Calculations with PBEsol in Quantum ESPRESSO determine at which strain along [001] under uniaxial stress the minimum direct gap of BAs (zinc blende) comes to 3.201 eV within 0.008 eV. The available settings are limited to 0, +0.8, +1.6 and +2.4 %.

Our starting point is 0 %, with a result of 3.262 eV.
Since the first run starts from the edge of the range and gives too high a value, the search can only move one way. The run with +1.6 % follows and gives 3.149 eV.
From a straight line through the two most recent runs, the target lies at roughly +0.86 %. At +0.8 %, the closest available setting, we find 3.205 eV.
This value is within the tolerance, which ends the search.